# A search for formation energy among crystals that contain tin

Here we search 17 crystals that contain tin for a formation energy of -1.8040 eV/atom, to within 0.1000 eV/atom. Each candidate is calculated in turn with PBE, using VASP.

From previous calculations, the volume per atom of every candidate is known. The table lists them.

\begin{tabular}{lr}
\hline
candidate & volume per atom (Å³) \\
\hline
Tm2Co3Sn (P6\_3/mmc) & 16.92 \\
Mg2GeSnO4 (Pm) & 15.58 \\
Li4Cd2SnPb (R-3m) & 19.64 \\
SrCaSn2O6 (Fm-3m) & 13.68 \\
ZrTiSiSnO8 (I-4m2) & 11.85 \\
BaNaSnBiO6 (F-43m) & 14.83 \\
Ca2Sn (antifluorite) & 36.19 \\
InAuSn2 (Heusler) & 24.87 \\
BaSrTiSnO6 (I-4) & 13.47 \\
CrCu2SnS4 (I-42m) & 20.68 \\
Ca2SnPbO6 (P4/mmm) & 14.38 \\
Sn3P2N2 (Pm) & 20.80 \\
Pr2Tm4Co2Sn (Immm) & 25.42 \\
Fe3Cu3Sn2 (P-6m2) & 14.27 \\
In3Cu4Sn (Pmm2) & 18.38 \\
Ti5CoSn3 (P6\_3/mcm) & 17.84 \\
Ba3ZrHfSnO9 (Amm2) & 14.89 \\
\hline
\end{tabular}

Previous results for crystals that contain tin point to a simple pattern. Where the volume per atom is larger, the formation energy is mostly higher as well, and the search follows that.

1. Candidate one is Li4Cd2SnPb, and it gives -0.3056 eV/atom.
2. Above target. Next is BaSrTiSnO6, chosen for its smaller volume per atom (13.47 Å³), and it gives -2.6489 eV/atom.
3. A straight line through the last two results puts the target at a volume per atom of about 15.69 Å³. Of the crystals left, Mg2GeSnO4 comes nearest, at 15.58 Å³, and gives -1.7751 eV/atom.

This crystal meets the target, so the search is done.